**A worked search: band gap on the k-point mesh across crystals that contain sulfur**

We have 12 crystals that contain sulfur and want one whose band gap on the k-point mesh is 1.28 eV, give or take 0.07 eV. The band gap on the k-point mesh is calculated with VASP 6.6.1 at the PBE+U level, one crystal at a time. Gaps under 0.1 eV are given as zero.

Before we start, here is the mean atomic mass of each candidate, which is known in advance.

```
candidate           mean atomic mass (u)
Mn2SO4 (Pnma)                       29.4
Ba2CoSO6 (C2)                       46.2
EuZrS3 (Pnma)                       67.9
Eu4SiGeS8 (Pmc2_1)                  68.9
CsVS2O6 (Cc)                        34.4
VSO4F (Pnma)                        23.7
EuHgSnS4 (Pnn2)                     85.6
Gd2SeS2 (Pnma)                      91.5
Gd3CuSiS7 (P6_3)                    65.7
Mn2S3O8 (C2/c)                      25.7
CoS2O5 (C2/c)                       25.4
CoSO4 (Pnma)                        25.8
```

We can use earlier results for crystals that contain sulfur here: those with a higher mean atomic mass mostly have a smaller band gap on the k-point mesh, so this guides the choice.

We begin with Mn2SO4, which gives a band gap on the k-point mesh of 2.43 eV.

The result is above the target, so the next candidate should have a higher mean atomic mass. We choose Eu4SiGeS8, with 68.9 u, and get 1.75 eV.

Since the value is too high, we look for a higher mean atomic mass. EuHgSnS4 has 85.6 u, and its result is 1.24 eV.

This is within the tolerance, so this crystal is the one we were looking for.